**Searching crystals that contain germanium for a wanted bulk modulus**

The target was a bulk modulus of 129.3 GPa, within 5.0 GPa. The candidates were 10 crystals that contain germanium. I calculated one at a time, with PET-MAD-S 1.6 in UPET 0.3.1.

Below is what earlier calculations give for the mean nearest-neighbour distance of each candidate.

<table>
<tr><th>candidate</th><th>structure</th><th>mean nearest-neighbour distance (Å)</th></tr>
<tr><td>Ge8Sn4Te8Se3S</td><td>P3m1</td><td>2.80</td></tr>
<tr><td>Ge7SnPb4</td><td>P3m1</td><td>2.63</td></tr>
<tr><td>La2Au2GeSn</td><td>P3m1</td><td>2.87</td></tr>
<tr><td>Mg4Si2GeSnN8</td><td>P1</td><td>1.87</td></tr>
<tr><td>Ge4Sn4Te7Se</td><td>Cm</td><td>2.84</td></tr>
<tr><td>NaLaAl2Ge2</td><td>Pmm2</td><td>2.73</td></tr>
<tr><td>WSiGe</td><td>I4mm</td><td>2.62</td></tr>
<tr><td>TaSi3Ge3C</td><td>Cm</td><td>2.12</td></tr>
<tr><td>TiMoSi2Ge2</td><td>F222</td><td>2.56</td></tr>
<tr><td>Hg2GeSnBi3P</td><td>P1</td><td>2.60</td></tr>
</table>

The choice follows a trend seen for crystals that contain germanium: where the mean nearest-neighbour distance is larger, the bulk modulus is mostly lower. First up was NaLaAl2Ge2. The result was 54.1 GPa. The result was below the target. So I went to a smaller mean nearest-neighbour distance and chose TaSi3Ge3C (2.12 Å). That gave 94.5 GPa. That falls short. A crystal with a smaller mean nearest-neighbour distance should help, so I ran Mg4Si2GeSnN8, whose mean nearest-neighbour distance is 1.87 Å. It gave 156.4 GPa. I stopped the search after three runs. We were aiming at 129.3 GPa, and the crystal did not turn up. From the results and the search rule, its mean nearest-neighbour distance should be between 1.87 Å and 2.12 Å. There is no untried candidate in that range. The nearest result was for Mg4Si2GeSnN8, at 156.4 GPa.